**Electron affinity of WMoS4 (single layer) as a function of biaxial strain in its plane**

This memo describes a search for the biaxial strain in its plane at which WMoS4 (single layer) has an electron affinity of 3.95 eV, with a tolerance of 0.02 eV. The calculations use PBEsol in VASP. Calculations are available only at the following settings: -1.5, 0, +1.5 and +3 %.

An initial run is made at 0 % and gives 4.01 eV.

This is above the target. As a single run does not show in which direction to move, a second run is made at -1.5 %. It gives 3.96 eV.

The result agrees with the target of 3.95 eV within the tolerance, so no further runs are needed.